Calculations with PET-OMat-S+D3(BJ) in UPET are made one candidate at a time, to find which of 11 crystals of 5 elements has a mean nearest-neighbour distance of 2.55 Å, within 0.04 Å.

The mean atomic mass of every candidate is already known and is listed below.

| candidate | structure | mean atomic mass (u) |
|---|---|---|
| NaLiAlCoO4 | Cm | 22 |
| Cd5PbTeSe3S2 | Cm | 100 |
| AlIn3SbAsP2 | Pm | 79 |
| AlGaAg2Te2Se2 | C2 | 91 |
| AlGa2In2AsP4 | Cm | 59 |
| Bi3Sb3Te3Se4S2 | P1 | 117 |
| Mg2Zn2SiGeO8 | Cm | 29 |
| MgZn2Cd3Hg2Te8 | C2 | 120 |
| MnH4SCl2O | C2 | 20 |
| Bi6Sb2Te10SeS | P1 | 144 |
| Tl8Te2SeC4S | R3m | 128 |

For crystals of 5 elements, earlier calculations suggest that the mean nearest-neighbour distance is mostly larger when the mean atomic mass is higher. The choice of candidates follows that trend. First up is Bi3Sb3Te3Se4S2, with a result of 2.81 Å. Since the value is above the target, AlGaAg2Te2Se2 follows, its mean atomic mass of 91 u being lower. It returns 2.53 Å. This is the crystal the search was looking for, found after two runs.